Calculations with SevenNet-0 in SevenNet 0.13.0 are made for one candidate after another, to find which of 9 crystals of three elements has an elastic constant C12 of 241.8 GPa within 7.0 GPa. The volume per atom of every candidate is known from previous calculations and is tabulated as follows.

```
candidate          volume per atom (Å³)
Fe2CoPd (P4/mmm)                 12.747
Cd3PbS4 (R3m)                    28.162
VMo2N3 (P-6m2)                    9.697
Al2GaP3 (P3m1)                   20.860
LiGaS2 (R3m)                     20.730
BaReF6 (R-3m)                    15.492
Ca3SeO2 (P-3m1)                  17.854
Mg2CdCu (Heusler)                18.300
Al2NiRu (P4/mmm)                 12.952
```

For crystals of three elements, previous results indicate that the elastic constant C12 is mostly lower where the volume per atom is larger. Candidates are chosen accordingly.

1. For the first candidate, Fe2CoPd, the elastic constant C12 is found to be 88.3 GPa.
2. This is too low, so a crystal with a smaller volume per atom is taken next: VMo2N3, whose volume per atom is 9.697 Å³. It gives 242.9 GPa.

The crystal therefore meets the requirement, and the search stops after two runs.